At which number of layers does the ionisation energy of MoSe2 (P6_3/mmc) reach 5.604 eV, within 0.020 eV? Calculations with PBE0@PBE in GPAW 26.7.0 are used to answer this question. The atomic positions and cell shapes come from a prior relaxation at the PBE+D3(BJ) level. Calculations are available only at the following settings: 1, 2, 3 and 5 layers.

A first calculation at 3 layers yields 5.489 eV. This is too low, and a single run does not show which way to go, so a second run is made at 2 layers. It gives 5.604 eV. This meets the target within the tolerance, and two runs were needed in all.